At which biaxial strain in the (001) plane does the mean nearest-neighbour distance of YInSiGeO7 (P1) reach 1.792 Å, within 0.001 Å? Calculations with PBE in VASP 6.6.1 answer this. Runs are possible only at -1, 0, +1 and +2 %.

The search begins with a run at −1 %, which gives 1.783 Å. The value so far is too low. We know that stretching a crystal usually moves its atoms apart. This points to 0 % as the next setting. It gives 1.788 Å. A straight line through the two latest points suggests +0.8 %. Running at +1 %, as close as the settings allow, gives 1.792 Å. This falls within the tolerance of the target value, 1.792 Å. The search ends after three runs.